This search uses PBEsol in VASP 6.6.1 to find the biaxial strain in the (001) plane at which BaSnC2S2N2Cl2 (Pm) reaches a strain normal to the plane of -2.216 % within 0.300 %. Runs were not possible at arbitrary settings. We could use -1.6, -0.8, +0.8 and +1.6 % and no others.

To start, we try +0.8 %, which gives -1.180 %. The result so far is too high. Since a crystal that is stretched in a plane usually gets thinner across it, the next setting should lie on the side that corrects this, so we ran +1.6 %, which gave -2.217 %. This meets the target within the tolerance, and the search stops here. All together, two runs were made. For exactly -2.216 %, interpolation between the runs points to roughly +1.599 %.